## Search over biaxial strain in the (0001) plane for a wanted density of C (R-3m)

At which biaxial strain in the (0001) plane does the density of C (R-3m) reach 2.37 g/cm³ within 0.01 g/cm³? Determined by calculations with GFN1-xTB in tblite. Runs are possible only at -2, -1, 0, +1 and +2 %.

First run at -2 % gives 2.42 g/cm³.

The result is too high, and stretching a crystal usually lowers its density. The search therefore continues with 0 %, giving 2.33 g/cm³.

A straight line through the last two results points to about -0.9 %. The nearest setting, -1 %, gives 2.37 g/cm³.

The search is complete after three runs, as this result lies within tolerance.

Below are all runs, in the order they were made.

| strain (%) | density (g/cm³) |
|---|---|
| -2 | 2.42 |
| 0 | 2.33 |
| -1 | 2.37 |